## Matching a required longitudinal speed of sound within crystals of space group R-3m that contain carbon

Among 12 crystals of space group R-3m that contain carbon, we look for one whose longitudinal speed of sound equals 3.174 km/s within 0.100 km/s. UPET calculates the longitudinal speed of sound at the PET-OMat-S level for one candidate at a time. For each candidate, the volume per atom is known from earlier calculations and appears in the following table.

```
candidate   volume per atom (Å³)
Ta4VC5                    10.813
Zr2Nb2CrC5                11.490
Ti4VC5                     9.937
Zr2Nb2MoC5                11.819
Ta4NbC5                   11.269
Hf3TaC4                   12.158
Ta4MoC5                   11.066
Ta4Nb3C7                  11.316
TiAlC2                    10.015
Zr2Nb2WC5                 11.826
Tl4C3                     19.921
NbAlC2                    10.675
```

Earlier results show a trend within crystals of space group R-3m that contain carbon. A larger volume per atom mostly comes with a lower longitudinal speed of sound, which points to the next candidate.

1. Starting with Ti4VC5, we obtain 9.762 km/s.
2. To bring the value down, we pick a crystal with a larger volume per atom, Hf3TaC4 at 12.158 Å³. It gives 6.147 km/s.
3. Above target. Next comes Tl4C3, with a larger volume per atom (19.921 Å³), and the result is 3.139 km/s.

The result lies within the tolerance, so this is the crystal we look for, found after three runs.